### Strain along [001] under uniaxial stress needed for a target band gap of LaGaO3 (Imma)

This search varies the strain along [001] under uniaxial stress for LaGaO3 (Imma). The target band gap is 3.14 eV, within 0.01 eV. Each run is a calculation with PBE in VASP. The available settings are -1.5, -0.75, 0, +0.75 and +1.5 %. No other setting can be run.

First run at -0.75 %. Result: 3.18 eV. Above the target. One point gives no direction. Second run at +0.75 %: 3.11 eV.

The last two runs define a straight line. It meets the target near +0.11 %. The closest setting is 0 %, which gives 3.14 eV. The setting 0 % gives 3.14 eV, which meets the target. The search used three runs.